The question was at which share of O replaced by S the formation energy of ZrHfO4 (Cmmm) reached -1.4599 eV/atom, within 0.1000 eV/atom. We answered it with PBE calculations in CP2K. Runs were possible only at 0, 25, 50, 75 and 100 %.

The search began at 0 %, which gave -3.4889 eV/atom. The first run had used the setting at one end of the range. Its result was too low. Only settings on one side were left. The next was 25 %. It gave -2.9047 eV/atom.

The direction was right and the step too short. So we tried 50 %, further on. The value was -2.3928 eV/atom. A linear estimate put the target at about 96 %. The next run used 100 %, the nearest setting. Result: -1.4978 eV/atom. This lay within the tolerance of the target, so we stopped.